## Mean nearest-neighbour distance of AlNi (CsCl type) as a function of shear strain between [110] and [001]

At which shear strain between [110] and [001] does the mean nearest-neighbour distance of AlNi (CsCl type) come to 2.453 Å, within 0.003 Å? I used PBE calculations in CP2K to find out. My runs can be set up at 0, +1.5, +3 and +4.5 % and nowhere else.

My first run was at 0 %, and the result is 2.506 Å. At the extreme setting used first, the result was too high. I therefore turned to the remaining side and ran +1.5 %, which gives 2.488 Å. A straight line through the two latest runs points to about +4.4 %. The nearest available setting is +4.5 %, where I obtained 2.453 Å. This is within the tolerance, so I ended the search here.